Electron affinity of BeS (wurtzite) as a function of thickness of a film with (10-10) faces

The aim is to find the thickness of a film with (10-10) faces at which the electron affinity of BeS (wurtzite) reaches 1.468 eV, within 0.005 eV. This is determined from PBEsol+D3 calculations in GPAW. The crystal structures were relaxed with r2SCAN before these calculations. No runs can be made at settings other than 8.9, 11.8, 14.8 and 17.7 Å.

At 11.8 Å, the first calculation gives 1.539 eV. Too high so far. To find out which way to go, a second run is made at 14.8 Å, with the result 1.550 eV. The previous step went in the wrong direction, so 8.9 Å is tried instead, with the result 1.467 eV. This meets the target within the tolerance. The search ends after three runs.